**Locating the pressure that yields a desired change in volume per atom for SiGe8C7 (P3m1)**

For SiGe8C7 (P3m1), we vary the pressure until the change in volume per atom matches −3.0 % to within 0.1 %, calculated with rev-vdW-DF2 in VASP. Only the settings 0.5, 1, 1.5 and 2 GPa are admissible for the calculations.

A first calculation at 1.5 GPa returns −2.4 %.
With the result above the target and only one point available, a run at 1 GPa tests the direction. It returns −1.6 %.
A straight line through the last two runs reaches the target at about 1.88 GPa. The nearest available setting, 2 GPa, gives −3.1 %.
This lies within the tolerance, and the search ends after three runs.